Which of 12 films that contain germanium has an ionisation energy of 4.88 eV, within 0.10 eV? We calculate the ionisation energy one candidate at a time with PBE in CP2K. The crystal structures were relaxed beforehand with PBEsol. Here is the band gap of each candidate, as found in earlier calculations.

```
candidate          crystal structure                               film  band gap (eV)
SiGeO4(001)                  P-42_1m                             16.7 Å          0.932
Hf2NiPtGe2(11-20)                R3m                              4.2 Å          0.264
Ge2N2O(010)                       Cc                             10.8 Å          1.898
Si6Ge3C(010)                      Cm                              7.5 Å          0.179
Zn2GeO4(110)                   I-42d                             10.1 Å          1.787
Ge2TeSe(11-20)                   R3m                             10.1 Å          0.576
LiGeBO4(100)                     I-4                             11.3 Å          3.462
Si2GeSn(11-20)                   R3m                    8.2 Å, H-capped          1.327
Ge3Te2S(010)                      Cm                              8.1 Å          0.805
Si2Ge2Br(010)                      –  13 Å, H-capped, Br at the surface          0.334
Si2Ge5C(11-20)                  P3m1                              7.5 Å          0.368
Ge2SnC3(010)                    Imm2                   15.0 Å, H-capped          1.602
```

Among films that contain germanium, a larger band gap has mostly gone with a higher ionisation energy in earlier results, which helps us decide what to try.

The search begins with Si6Ge3C(010), which gives 4.64 eV.

Too low. We move to Si2Ge5C(11-20), whose band gap is larger at 0.368 eV, and get 4.58 eV.

Against expectation, Si2Ge5C(11-20) ends up further from the target. The band gap is only part of the picture, and the search continues. We need to go up, so we try a larger band gap: Ge2TeSe(11-20) at 0.576 eV, which gives 4.87 eV.

That matches the target of 4.88 eV, so this is the crystal we were looking for, found after three runs.